Matching a wanted maximum zone-centre phonon frequency without LO shift within a set of crystals of two elements

The task is to find, among 11 crystals of two elements, one whose maximum zone-centre phonon frequency without LO shift is 195 cm⁻¹, within 6 cm⁻¹. Candidates are calculated one after another with PBEsol in SIESTA.

The table below lists the mean nearest-neighbour distance for each candidate, taken from earlier calculations.

```
candidate           mean nearest-neighbour distance (Å)
NbAu3 (P4/mmm)                                     2.87
ZrTi2 (P6/mmm)                                     2.79
AuSn3 (Cu3Au type)                                 3.24
La3Pb (Cu3Au type)                                 3.56
InP (wurtzite)                                     2.56
NaCl (rock salt)                                   2.81
ZnAg3 (R-3m)                                       2.76
CoAg (WC type)                                     2.67
NaZn3 (Cu3Au type)                                 2.86
LaIn3 (Cu3Au type)                                 3.33
SnAs (rock salt)                                   2.88
```

The choice is guided by earlier results for crystals of two elements, where a larger mean nearest-neighbour distance mostly went along with a lower maximum zone-centre phonon frequency without LO shift.

The first candidate is NaCl, with a maximum zone-centre phonon frequency without LO shift of 180 cm⁻¹. The result is below the target, which points to a crystal with a smaller mean nearest-neighbour distance. For ZnAg3, with a mean nearest-neighbour distance of 2.76 Å, the value obtained is 210 cm⁻¹. The last value is too high. A larger mean nearest-neighbour distance points to ZrTi2, at 2.79 Å, which gives 193 cm⁻¹. This crystal meets the target, and the search ends after three runs.